Task: determine the strain along [1-100] under uniaxial stress for which the maximum zone-centre phonon frequency without LO shift of MgZnO2 (R-3m) equals 537.3 cm⁻¹ to within 0.5 cm⁻¹, using PBEsol calculations in Quantum ESPRESSO. Calculations can only be run at the following settings: -1.6, -0.8, 0, +0.8 and +1.6 %.

The first run, at 0 %, gives 534.7 cm⁻¹. Too low, but the direction cannot be judged from one point. A second run at -0.8 % gives 537.4 cm⁻¹. That is close enough to the target, so we stop here.